Using GPAW with PBEsol, we search for the strain along [0001] under uniaxial stress at which AlGaSbAs (R3m) reaches a minimum direct gap of 0.36 eV, within 0.01 eV. Calculations are available only at the following settings: -2, -1, 0, +1 and +2 %.

Our starting point is 0 %, which gives 0.41 eV. The value is too high. Since one run cannot tell us in which direction to move, we try a second setting, -2 %, and obtain 0.47 eV. Taking the last two runs and joining them with a straight line, we expect the target at roughly +1.7 %. The closest available setting, +2 %, gives 0.30 eV. If we draw a straight line through the last two results, it meets the target near +0.6 %. We run at +1 %, the closest setting available, and obtain 0.36 eV. This lies close enough to the target, and we stop here.